Question: which of 12 crystals of three elements has an effective hole mass of 0.34 mₑ, within 0.05 mₑ? The effective hole mass is calculated for one candidate at a time, with SCAN in VASP. Relaxation of the structures was done separately, with PBEsol, before the runs listed here.

Listed here: minimum direct gap for every candidate, taken from earlier calculations.

```
candidate	structure	minimum direct gap (eV)
Sc5InN6	C2/m	1.923
SiSnSe4	C2	1.275
YGaN2	R-3m	2.401
ScAlN2	R-3m	1.949
LiNbO3	C2/m	4.140
Si2PbN4	Cc	1.418
Lu3InN4	P4/mmm	0.910
Al2CS	P3m1	2.664
B2PN	P3m1	1.111
ScInO3	R-3	3.632
Ga2CdS4	I-4	2.724
Si3CO8	C2/m	3.597
```

Among crystals of three elements, a larger minimum direct gap mostly goes with a larger effective hole mass, according to earlier results. The choice follows this.

1. For Si3CO8, taken first, the effective hole mass is 1.48 mₑ.
2. To bring the value down, Si2PbN4 is chosen (minimum direct gap 1.418 eV, smaller). Result: 1.16 mₑ.
3. Since the value is too high, a crystal with a smaller minimum direct gap is chosen next. This is Lu3InN4, with 0.910 eV, and it gives 0.34 mₑ.

This crystal fits the target, and the search ends after three runs.